Our task is to find the strain along [001] under uniaxial stress at which Y2Si2O7 (C2/m) has a volume per atom of 13.372 Å³, within 0.007 Å³. Calculations with PET-OMat-S, run in UPET 0.3.1, will answer it. We can carry out runs at 0, +1, +2 and +3 % and at no other settings.

Starting at 0 %, we find 13.324 Å³.

So far the value is too low. Physics gives a clear hint here: stretching a crystal usually gives it more volume. Following that hint, we move to +1 % and obtain 13.370 Å³.

The search is finished, since this value is close enough to 13.372 Å³. It took two runs.